Calculations with PBEsol in the unnamed plane-wave code are used to identify which of 9 point defects in crystals that contain arsenic has a change in volume per atom of −1.137 %, within 0.080 %. The candidates are treated one at a time. The table below gives, for each candidate, the distance to the site's neighbours from earlier calculations.

```json
[
  {"candidate": "AlGa2As3", "crystal structure": "Imm2", "defect": "Sn-doped, +0.75% biaxial strain in the (001) plane, cell of 30 atoms", "mean distance to neighbours (Å)": 2.585},
  {"candidate": "AlGaIn2As2P2", "crystal structure": "Cm", "defect": "Pb-doped, cell of 32 atoms", "mean distance to neighbours (Å)": 2.692},
  {"candidate": "Ga2In2Sb3As", "crystal structure": "Cm", "defect": "Al-doped, cell of 32 atoms", "mean distance to neighbours (Å)": 2.656},
  {"candidate": "Cu3AsSe4", "crystal structure": "I-42m", "defect": "Te-doped, cell of 32 atoms", "mean distance to neighbours (Å)": 2.541},
  {"candidate": "SrNiCuAs2", "crystal structure": "I-4m2", "defect": "Ge-doped, cell of 25 atoms", "mean distance to neighbours (Å)": 2.383},
  {"candidate": "Zn2Sn2Sb3As", "crystal structure": "C2", "defect": "Bi-doped, cell of 32 atoms", "mean distance to neighbours (Å)": 2.810},
  {"candidate": "SrPdAs", "crystal structure": "P6_3/mmc", "defect": "Co-doped, cell of 24 atoms", "mean distance to neighbours (Å)": 2.288},
  {"candidate": "Ga6Sb5As", "crystal structure": "Cm", "defect": "Al-doped, cell of 36 atoms", "mean distance to neighbours (Å)": 2.662},
  {"candidate": "BaRu2As2", "crystal structure": "I4/mmm", "defect": "P-doped, cell of 25 atoms", "mean distance to neighbours (Å)": 2.292}
]
```

Among point defects in crystals that contain arsenic, a larger distance to the site's neighbours has mostly gone with a larger change in volume per atom in earlier results, and the search makes use of this.

For Al-doped Ga2In2Sb3As, the first candidate, the calculated change in volume per atom is 0.143 %.

The result lies above the target. Moving to a smaller distance to the site's neighbours, the next candidate is Ge-doped SrNiCuAs2, at 2.383 Å, and it gives −0.218 %.

With the value too high, Co-doped SrPdAs is chosen next for its smaller distance to the site's neighbours of 2.288 Å. Its result is −1.187 %.

The result matches the target of −1.137 %, so this is the crystal that was looked for.